The aim is to find the pressure that gives Lu2BiN (P4/nmm) a volume per atom of 20.79 Å³, within 0.10 Å³. This is worked out with a series of calculations using SOGGA in VASP 6.6.1. Only 0, 2, 4 and 8 GPa are available as settings for the runs.

A first calculation at 4 GPa yields 20.11 Å³.

Physics gives a clear hint here, since pressure lowers the volume per atom. As the value so far is too low, the next step is 2 GPa, which yields 20.53 Å³.

On a straight line through the last two points, the target sits at about 0.8 GPa. The closest setting available is 0 GPa, with a result of 21.02 Å³.

Neither 0 GPa nor 2 GPa works. These neighbouring settings give results on either side of the target of 20.79 Å³, but both fall outside the tolerance. The best we can do is 0 GPa, which gives 21.02 Å³, while a straight line between the two results crosses the target at about 0.9 GPa.